I wanted to find which of 8 crystals of three elements has a density of states near the Fermi level of 0.20 states/eV per atom, within 0.03 states/eV per atom, calculating the density of states near the Fermi level for one candidate at a time with PW91 in SIESTA 5.4.2. The geometries come from a prior relaxation with LDA. For every candidate, the mean atomic mass was known beforehand. It is listed below.

| candidate | mean atomic mass (u) |
|---|---|
| Al3InC3 (P-6m2) | 33.11 |
| Co2NiGe2 (P3m1) | 64.36 |
| Cu3PdAs2 (P-4m2) | 74.48 |
| Al3SbN4 (P-43m) | 32.34 |
| Pt3IrMo4 (Pmm2) | 145.16 |
| CoCuAg (I4mm) | 76.78 |
| CaMnO3 (cubic perovskite) | 28.60 |
| Si2Ge3C (Imm2) | 47.68 |

I guide the choice by a trend seen in earlier results for crystals of three elements: those with a higher mean atomic mass mostly have a higher density of states near the Fermi level. My first calculation was for Al3SbN4. It gave 0.34 states/eV per atom. Since the value exceeds the target, I took CaMnO3, whose mean atomic mass is lower at 28.60 u. The result was 0.18 states/eV per atom. With this result inside the tolerance, I have found the crystal, after two runs.